Goal: find the biaxial strain in the (001) plane at which HfO2 (P2_1/c) has a minimum direct gap of 6.11 eV (±0.01 eV). All runs used HSE06@PBE in GPAW 26.7.0. All structures had been relaxed with r2SCAN before these runs. Runs are only available at -2.25, -1.5, -0.75 and 0 %.

I started at 0 % and got 5.97 eV.

-0.75 % comes next, because the first run sat at the limit of the settings and fell short, leaving only one side. It gives 6.00 eV.

Right direction, but not far enough, so next is -1.5 %: 6.04 eV.

Drawing a straight line through the last two results gives about -2.81 %. At -2.25 %, the closest setting, the result is 6.11 eV.

That is close enough, so the search stops after four runs.